**Finding the strain along [110] under uniaxial stress that gives ScF3 (ReO3 type) a target volume per atom**

To find the strain along [110] under uniaxial stress that brings the volume per atom of ScF3 (ReO3 type) to 15.473 Å³ (within 0.004 Å³), I ran a series of LDA calculations with SIESTA 5.4.2. The settings available are -3, -2, -1 and 0 %. No other values can be run.

The first run, at 0 %, gives 15.499 Å³. The value so far is too high. Since stretching a crystal usually gives it more volume, the next setting to try is -2 %, and that gives 15.445 Å³. Fitting a straight line to the last two runs suggests -1.0 %. The closest setting on offer is -1 %, and the result is 15.475 Å³. That is within the tolerance, so the search stops here.

Here is the full list of runs, in the order I ran them:

\begin{tabular}{lr}
\hline
strain (\%) & volume per atom (Å³) \\
\hline
0 & 15.499 \\
-2 & 15.445 \\
-1 & 15.475 \\
\hline
\end{tabular}